To find out at which strain along [001] under uniaxial stress the uniaxial stress of Ga3AlN4 (Cm) equals −4.16 GPa to within 0.70 GPa, a series of SevenNet-0 calculations was run in SevenNet 0.13.0. Only the settings -3, -1.5, +1.5 and +3 % were available for the runs.

The search begins at +3 %, where the result is 7.48 GPa.

Physics gives a clear hint here: more stretching needs more tensile stress. With the value too high, the next setting to try was +1.5 %, and it produced 3.74 GPa.

The last two runs give a straight line that meets the target at roughly −1.7 %, and the run at the closest available setting, −1.5 %, gives −3.76 GPa.

Since this result lies within the tolerance, the search was complete after three runs.